For GeSeS (Pc) we ask which share of Ge replaced by Sn gives a formation energy of -0.312 eV/atom within 0.001 eV/atom. The answer comes from a series of rev-vdW-DF2 calculations carried out in VASP. Keep in mind that runs are possible only at 0, 25, 50, 75 and 100 %.

The starting run at 50 % comes out at -0.314 eV/atom. The value is below the target, but one run does not show the direction. So we try 0 %, which gives -0.304 eV/atom.

Since the results at 0 % and 50 % are on opposite sides of the target, the next run is at 25 %, in between. It gives -0.308 eV/atom. The target of -0.312 eV/atom falls between the results for 25 % and 50 %, but both miss it by more than the tolerance. Of the two, 50 % is closer, giving -0.314 eV/atom. Interpolating linearly between them, we would reach -0.312 eV/atom at about 42 %.

All the runs above appear in the table below, in the order in which they were performed.

```
share replaced (%)  formation energy (eV/atom)
50                                      -0.314
0                                       -0.304
25                                      -0.308
```